Searching crystals that contain copper for a target bulk modulus

Which of these 13 crystals that contain copper has a bulk modulus of 134.58 GPa, within 4.00 GPa? The bulk modulus is calculated for one candidate at a time with PET-OMat-S in UPET 0.3.1. Earlier calculations give the volume per atom for each candidate:

| candidate | volume per atom (Å³) |
|---|---|
| NiCu2Ir2Ru3 (C222) | 13.22 |
| ZnCuS4 (P2_1/c) | 17.17 |
| ZrAl2Cu (P4/nmm) | 16.75 |
| ZnGaCuS3 (Cm) | 19.51 |
| CoCuSn2 (P-6m2) | 18.18 |
| Cu4GeTe5 (R-3m) | 21.62 |
| CoNiCu2 (P4mm) | 11.30 |
| CuAg3 (I4/mmm) | 16.38 |
| Cd3Cu7Ag2 (P-4m2) | 15.06 |
| BaNiCu2 (R3m) | 21.04 |
| CoCu3Ag (I4mm) | 12.87 |
| CoCu2 (C2/m) | 11.49 |
| CoCu3 (Pmm2) | 11.58 |

Among crystals that contain copper, a larger volume per atom has mostly gone with a lower bulk modulus in earlier results. That guides the choice here.

The first candidate is Cd3Cu7Ag2. Its bulk modulus comes out at 101.16 GPa.

The value falls short, so we pick CoCu3Ag, with a smaller volume per atom of 12.87 Å³. Its result is 134.78 GPa.

This crystal meets the target, and we stop.